A search was made among 15 crystals of three elements for a heat capacity at 300 K of 21.4 J/(K·mol of atoms), within 0.3 J/(K·mol of atoms), with each candidate calculated in turn using PBEsol in VASP. Values of the mean nearest-neighbour distance for each candidate were available from earlier calculations and are listed in the following table.

```
candidate,mean nearest-neighbour distance (Å)
ZrTa2C3 (I4/mmm),2.23
Al6P5N (P31m),2.17
TiPtSn (half-Heusler),2.66
Al3InP4 (Pm),2.38
Sr4TeSe3 (Pm-3m),3.16
K4I3Br (Pm-3m),3.46
Cd3SnTe4 (P4/mmm),2.99
LuVO4 (I4_1/amd),1.79
Sr2TeS (P4/mmm),3.17
ZrHfB2 (P4/mmm),2.41
BaRh2P2 (I4/mmm),2.53
LuBS3 (R-3c),1.98
Al2GaN3 (P-3m1),2.04
BaCa3S4 (Pm-3m),2.93
B3PN2 (I-4m2),1.67
```

Earlier results for crystals of three elements showed that those with a larger mean nearest-neighbour distance mostly had a higher heat capacity at 300 K, and this guided the choice of candidates. Starting with TiPtSn, the calculation gave 23.7 J/(K·mol of atoms). As the value exceeded the target, the next candidate was Al3InP4, whose mean nearest-neighbour distance was smaller at 2.38 Å. The result was 21.2 J/(K·mol of atoms). At 21.2 J/(K·mol of atoms), the result for Al3InP4 met the target of 21.4 J/(K·mol of atoms). In total, two runs had been made.